**Screening crystals of four elements for a target bulk modulus**

The task is to find, among 11 crystals of four elements, a crystal with a bulk modulus of 176.2 GPa. The tolerance is 10.0 GPa. The calculations use PET-OMAD-S in UPET 0.3.1, one candidate at a time. The volume per atom of every candidate is known from earlier calculations. It is shown below.

```
candidate           volume per atom (Å³)
Ti3VWC5 (R3m)                       9.72
Sr2BIN2 (R-3m)                     22.66
Cs2InAuI6 (P4/mmm)                 39.59
TiTa2NbAl8 (Imm2)                  15.75
Ca4Li2PbBi (R-3m)                  27.80
TaNbV4N6 (Amm2)                     9.07
Al3SbAsP (P3m1)                    23.92
Cd4TeSe2S (Cm)                     28.62
Ti2TaPd3Ge3 (Amm2)                 15.31
AlIn3Sb3P (P3m1)                   30.74
TiNbSiC (R3m)                      13.27
```

For crystals of four elements, earlier results link volume per atom and bulk modulus. When the volume per atom is larger, the bulk modulus is mostly lower. This guides the search. The first candidate is Al3SbAsP. Its bulk modulus comes out at 63.5 GPa. This is below the target. A smaller volume per atom should help. TiNbSiC has a volume per atom of 13.27 Å³, and its result is 172.3 GPa. TiNbSiC gives 172.3 GPa, which is close enough to 176.2 GPa. The search took two runs.